Using r2SCAN in VASP 6.6.1, we search for the thickness of a film with (11-20) faces at which the work function of ZrNbC2 (R-3m) equals 3.432 eV within 0.006 eV. Only the settings 4.8, 6.4, 8 and 9.6 Å are available for runs.

The first run, at 9.6 Å, gives 3.346 eV. Result of the first run: too low, at the end of the range of settings. The search therefore continues on the one remaining side, with 8 Å, which gives 3.416 eV.

The last step went the right way but not far enough, so the next run is at 4.8 Å, further on. It gives 3.665 eV. The target lies between the results at 4.8 Å and 8 Å, so the next run is at 6.4 Å, between them. It gives 3.432 eV. That lies within tolerance of the target of 3.432 eV. The search ends after four runs.

The runs described above are collected below in the order they were carried out.

```
thickness (Å)  work function (eV)
9.6                         3.346
8                           3.416
4.8                         3.665
6.4                         3.432
```